## Crystals of two elements: search for a given band gap

Among 12 crystals of two elements, we looked for a band gap of 3.831 eV to within 0.200 eV, calculating one candidate at a time with HSEsol in VASP. Before these calculations, all structures had already been relaxed with r2SCAN+rVV10. The mean atomic mass was already known for every candidate and is listed below.

| candidate | mean atomic mass (u) |
|---|---|
| Te2C (Pa-3) | 89 |
| SnC (P6_3/mmc) | 65 |
| Se2C (rutile) | 57 |
| BN (P6_3/mmc) | 12 |
| PtTe2 (CdI2 type) | 150 |
| CrCl3 (R-3) | 40 |
| Te2C (Cmce) | 89 |
| GeC (P6_3/mmc) | 42 |
| FeCl3 (R-3) | 41 |
| MgGe2 (rutile) | 57 |
| Te2C (CdI2 type) | 89 |
| SnS (Cmcm) | 75 |

We used a trend from earlier results for crystals of two elements: those with a higher mean atomic mass mostly have a smaller band gap. We started with Te2C (CdI2 type), which gave 0.000 eV. This was too low, so a crystal with a lower mean atomic mass came next: BN, whose mean atomic mass is 12 u. It gave 5.392 eV. The last two results, on a straight line, pointed to a mean atomic mass of about 34 u. Among those left, CrCl3 (40 u) was nearest. Its result was 3.775 eV. So this was the crystal in question, found after three runs.